Question: at which biaxial strain in the (001) plane does the density of TiPdSi2 (P4/mmm) reach 6.21 g/cm³, within 0.01 g/cm³? Calculations with MACE-MPA-0 in MACE answer it. Runs are possible only at -1, 0, +1 and +2 %.

The first run, at 0 %, gives 6.25 g/cm³. With the value too high, the search turns to +1 %, because stretching a crystal usually lowers its density. The run gives 6.22 g/cm³. The result is close enough to the target of 6.21 g/cm³. The search stops here.